Screening crystals with the rock-salt structure for a target elastic constant C12

The task is to find, among 12 crystals with the rock-salt structure, a crystal whose elastic constant C12 is 108 GPa within 4 GPa. We use PBE in CP2K 2026.2 and calculate one candidate after the other. The table below lists the volume per atom for each candidate, taken from earlier calculations.

| candidate | volume per atom (Å³) |
|---|---|
| TlI | 45.1 |
| TlCl | 35.0 |
| MnS | 17.1 |
| GeC | 10.8 |
| LaP | 27.9 |
| TlBr | 39.2 |
| InAs | 24.0 |
| CrTe | 23.4 |
| LaBi | 37.1 |
| GaN | 9.8 |
| LaSb | 35.3 |
| ZrGe | 20.7 |

Earlier results tell us something useful here: among crystals with the rock-salt structure, the elastic constant C12 is mostly lower when the volume per atom is larger. The choice of candidates follows this trend.

The first candidate is TlBr, and its elastic constant C12 comes out as 7 GPa. The value is too low, so we choose GeC, which has a smaller volume per atom of 10.8 Å³. The calculation gives 106 GPa. We are within the tolerance now, so the search stops here with this crystal after two runs.